Using VASP with r2SCAN, we calculate the minimum direct gap of 14 crystals that contain germanium one by one until one comes to 2.1 eV, within 0.2 eV. The crystal structures had been relaxed with PBE before these calculations.

For every candidate, the mean atomic mass is known beforehand and given below.

```
candidate,structure,mean atomic mass (u)
ZrGeO4,P2_1/m,37.98
ZrGeO4,P-42_1m,37.98
Si3Ge5,P3m1,55.93
ZrHf2GeO8,C222,54.07
In2SiGeO7,Cm,40.21
Ge2Bi2Te5,Cm,133.47
Si2GeSnO8,P2/m,31.29
MoGePbO6,P312,52.42
SiGe2PbO8,P3,42.38
Si5GeSn2,Pm,56.31
GePb4Te2Se3,Cm,139.35
Zn2GeO3,P3m1,41.90
Al2SiGeO7,Cm,24.24
Si6Ge,R3m,34.45
```

Among crystals that contain germanium, a higher mean atomic mass has mostly gone with a smaller minimum direct gap in earlier results, and the search uses this as a guide.

1. The calculation for Ge2Bi2Te5, the first candidate, yields a minimum direct gap of 0.4 eV.
2. To raise the value, the next candidate has a lower mean atomic mass. This is Si5GeSn2 at 56.31 u, giving 0.6 eV.
3. The result falls short of the target. We move to a lower mean atomic mass and take Al2SiGeO7 (24.24 u), which yields 4.1 eV.
4. The straight line through the last two results reaches the target at a mean atomic mass of about 42.57 u. Next is SiGe2PbO8, whose mean atomic mass of 42.38 u is nearest, and the result is 2.2 eV.

This is within the tolerance, so this crystal is the one sought.